The task is to find which of 11 crystals of space group I4_1md has a band gap of 1.81 eV, within 0.10 eV. Single-candidate runs with r2SCAN in GPAW 26.7.0 are used. The candidates and their formation energy, taken from earlier calculations:

| candidate | formation energy (eV/atom) |
|---|---|
| Sr2S3 | -1.89 |
| ScTaO4 | -3.45 |
| NbAs | -0.80 |
| TaP | -1.02 |
| NbN | -1.31 |
| Ga2TeS2 | -0.72 |
| CaCuAs | -0.88 |
| SrPdTe | -1.27 |
| MoAs | -0.25 |
| NbP | -1.11 |
| BaSrS3 | -1.88 |

For crystals of space group I4_1md, earlier results indicate that the band gap is mostly smaller when the formation energy is higher. This is used to select candidates.

NbAs is taken first. Result: 0.00 eV.

The result is too low. BaSrS3, with a lower formation energy of -1.88 eV/atom, follows and gives 1.79 eV.

This is within the tolerance of the target, so this crystal is the one sought.